Finding the biaxial strain in the (010) plane that gives Zn4TeSe2S (Pm) a chosen minimum direct gap

At what biaxial strain in the (010) plane does the minimum direct gap of Zn4TeSe2S (Pm) reach 0.54 eV, to within 0.02 eV? We answer this with calculations using PBEsol in GPAW. Only the settings -1.5, -0.75, 0, +0.75 and +1.5 % are open to calculation, and no values in between can be tried.

Our first calculation is made at -1.5 %. It gives 0.87 eV. An extreme setting was used first, and it produced a value above what we want. The search can only go one way from there. The next run, with -0.75 %, gives 0.82 eV. Right direction, not far enough. At 0 %, one step further, the result is 0.73 eV. A straight line through the last two runs reaches the target at about +1.58 %. The nearest setting available is +1.5 %, which gives 0.55 eV. We have our answer: +1.5 %, giving 0.55 eV. It took four runs to get there.

To keep track of the procedure, the table below shows every run in turn, from the first to the last.

| strain (%) | minimum direct gap (eV) |
|---|---|
| -1.5 | 0.87 |
| -0.75 | 0.82 |
| 0 | 0.73 |
| 1.5 | 0.55 |